For ZnCu (CsCl type), the pressure is sought at which the lattice parameter a equals 2.853 Å to within 0.003 Å. The runs use PBEsol in VASP 6.6.1. Calculations can be done at 0, 2.5, 5 and 10 GPa and at no other setting.

A first calculation at 0 GPa yields 2.913 Å.

It is known that pressure usually shortens the lattice parameters. With the current value too high, the search continues at 5 GPa, which yields 2.880 Å.

The last two runs, joined by a straight line, point to about 9.1 GPa. At 10 GPa, the nearest setting available, the result is 2.852 Å.

The result lies close enough to 2.853 Å, so the search stops after three runs.